Which of 11 crystals of space group C2/m had a minimum direct gap of 1.371 eV, within 0.070 eV? To find out, we calculated the minimum direct gap of one candidate at a time, using PBE in Quantum ESPRESSO. Earlier calculations had given us the formation energy for each candidate. The table below lists them.

```
candidate	formation energy (eV/atom)
YAl3N4	-1.14
RbAu3S2	-0.33
Al2Ga2SiO8	-2.44
Sr2ZrSnO6	-2.76
Mg2HfSn2O8	-2.28
Ga2In2SiO8	-1.85
ZrHfTi2O8	-3.21
Sc2Al2GaN5	-1.20
Sc3Al2N5	-1.54
Y6GaInN8	-1.22
CaV2O6	-2.64
```

Among crystals of space group C2/m, a higher formation energy had mostly gone together with a smaller minimum direct gap in earlier results. This pattern helped us decide which candidate to try.

1. As the first candidate we took Sc2Al2GaN5. The result was 1.615 eV.
2. The result was above the target. We therefore picked YAl3N4, with a higher formation energy of −1.14 eV/atom, and got 2.209 eV.
3. Against the rule of thumb, YAl3N4 took us further from the target. This showed that the formation energy alone did not decide the result, and the search went on. Since the value was too high, the next candidate needed a higher formation energy. We took RbAu3S2 (−0.33 eV/atom), which gave 1.376 eV.

That was close enough, and we had found the crystal we were after.